The mean nearest-neighbour distance of Ga2O3 (C2/m) is to reach 1.866 Å, within 0.004 Å, by a suitable choice of share of Ga replaced by Al. Calculations with WC in SIESTA find it. Only the settings 0, 25, 50, 75 and 100 % can be used for runs.

Start at 50 %: the result is 1.819 Å. The value is below the target, but one point gives no direction. A second run at 100 % gives 1.798 Å. The last step led away from the target. At 0 %, the other side, the result is 1.881 Å. The last two runs, joined by a straight line, meet the target at about 18 %. At 25 %, the nearest setting, the result is 1.868 Å. This is within the tolerance, and the search stops here, after four runs.